Sought is the pressure at which BaGeO3 (cubic perovskite) has a mean nearest-neighbour distance of 2.1138 Å, within 0.0020 Å. Calculations with r2SCAN in VASP 6.6.1 are used. Runs are restricted to 0, 2, 4 and 8 GPa, and no other settings can be used.

At 0 GPa, a value of 2.1227 Å is obtained. It is known that pressure usually brings the atoms closer together. With the current value too high, 2 GPa was therefore chosen next, and 2.1140 Å was obtained. The target of 2.1138 Å is thus met within the tolerance, and the search is concluded after two runs.